Candidates for a target Fermi velocity among crystals that contain ruthenium

This memo records a search among 10 crystals that contain ruthenium for a Fermi velocity of 3.06 ×10⁵ m/s within 0.08 ×10⁵ m/s, calculating one candidate at a time with r2SCAN+D3(BJ) in the unnamed plane-wave code. Known mean atomic mass for all candidates:

```
candidate	structure	mean atomic mass (u)
Ti2CuRu	P4mm	65.09
TiAlRu2	P4/mmm	69.25
CuRuMo2	P4mm	89.13
NbCuRhRu	P4mm	90.11
NbGaRhRu	P4mm	91.65
Ta2CuRu	Cmmm	131.63
Ta2CuRu	P4mm	131.63
Nb2CuRu	Cmmm	87.61
NbAlRhRu	P4mm	80.97
CuRuMo2	Cmmm	89.13
```

Among crystals that contain ruthenium, mean atomic mass and Fermi velocity mostly rise together in earlier results: a higher mean atomic mass goes with a higher Fermi velocity. The search uses this.

1. The search starts with Ti2CuRu (P4mm), which gives 2.87 ×10⁵ m/s.
2. The result is below the target, so the next candidate has a higher mean atomic mass: NbAlRhRu, at 80.97 u. It gives 4.38 ×10⁵ m/s.
3. Joining the last two results by a straight line gives a mean atomic mass of roughly 67.09 u for the target. The closest candidate left is TiAlRu2, with 69.25 u. It gives 4.08 ×10⁵ m/s.

Search closed without a match. The results so far and the search rule place the wanted crystal at a mean atomic mass between 65.09 u and 69.25 u. None of the untried candidates falls in that interval. Closest result: Ti2CuRu (P4mm), at 2.87 ×10⁵ m/s.